Target: band gap of 1.750 eV for SiGe2SnO8 (P-1), within 0.030 eV. Setting to vary: biaxial strain in the (001) plane. Calculations with PBEsol in VASP 6.6.1. The available settings are -1, 0, +1 and +2 %. Nothing in between can be run.

At +1 % the value is 1.674 eV.

Under the target. A second setting is needed, 0 %. Result is 1.802 eV.

None of the settings gives a result within the tolerance. The target, 1.750 eV, lies between the results of the neighbours 0 % and +1 %. 0 % is nearest, with 1.802 eV. A straight line between them gives about +0.4 % at the target.